**The biaxial strain in the (0001) plane at which MoP (NiAs type) reaches the volume per atom I was after**

At which biaxial strain in the (0001) plane does the volume per atom of MoP (NiAs type) come to 14.716 Å³, within 0.030 Å³? I tried to answer this with PBEsol calculations in the unnamed plane-wave code. Only the following settings could be computed: 0, +1, +2 and +3 %.

I started at 0 % and got 14.136 Å³. So far the value was too low. It is well established that stretching a crystal usually gives it more volume, so the next setting to try was +2 %, and it gave 14.515 Å³. Fitting a straight line to the last two runs points to about +3.1 %. The nearest setting, +3 %, gives 14.704 Å³. This is within the tolerance, so the search is over.